### Setting pressure for a target shear modulus in Cs2O (R-3m)

This entry seeks the pressure at which Cs2O (R-3m) has a shear modulus of 10.3 GPa. A deviation of 0.4 GPa is accepted. The runs use PBEsol in VASP 6.6.1. The permitted settings are 0, 1.5, 3 and 4.5 GPa. Runs at other settings are not possible.

A first calculation at 0 GPa yields 3.3 GPa. The first setting tried was the outermost one available. The value it produced was too low. Only one direction is left open. The next run uses 3 GPa and returns 10.1 GPa. This is close enough to the target. No further runs are needed.